### Searching crystals of space group P4/mmm for a chosen mean nearest-neighbour distance

We look for the crystal among 9 crystals of space group P4/mmm whose mean nearest-neighbour distance is 2.0461 Å, within 0.0200 Å, and calculate the mean nearest-neighbour distance of one candidate at a time with PBEsol in the unnamed plane-wave code. The known mean atomic mass of the candidates is collected in the following table.

```
candidate,mean atomic mass (u)
In6Ni,107
Ca2TiVO6,27
NiSiGe,53
Ti2GePbO6,47
BaZr2PbO6,62
TiNiSi2,41
TiCoF6,28
Ba2Sn3PbO9,65
HfNbSi2,82
```

For crystals of space group P4/mmm, earlier results link a higher mean atomic mass to a larger mean nearest-neighbour distance in most cases, and the search relies on this link.

1. A calculation for TiNiSi2, the first candidate, yields 2.5711 Å.
2. The value lies above the target, and Ca2TiVO6, with a lower mean atomic mass of 27 u, comes next. The calculation yields 2.0482 Å.

This matches the target of 2.0461 Å, and the search stops after two runs.